Using revPBE in ABINIT, we search 8 crystals of three elements for one with a minimum direct gap of 1.63 eV, allowing a deviation of 0.20 eV. Candidates are calculated one at a time. The structures used here come from an earlier relaxation with PBE+D3(BJ), not with the method of the present calculations. Before the search begins, the mean atomic mass is known for every candidate. The table lists these values.

```
candidate,structure,mean atomic mass (u)
AlHO2,Pnma,15
AlHO2,Pmmn,15
BiSCl,Pnma,92
AlHO2,Pnnm,15
AlHO2,Pmn2_1,15
BiSeCl,Pnma,108
AlHO2,Cmc2_1,15
WMoS4,Pm,68
```

Among crystals of three elements, earlier results suggest that the minimum direct gap is mostly smaller when the mean atomic mass is higher. The search makes use of this trend. We begin with BiSCl. Its minimum direct gap comes out as 1.95 eV. Too high. The next choice is BiSeCl, with a higher mean atomic mass of 108 u, and it yields 1.79 eV. That is close enough to 1.63 eV, and the search among the crystals is complete.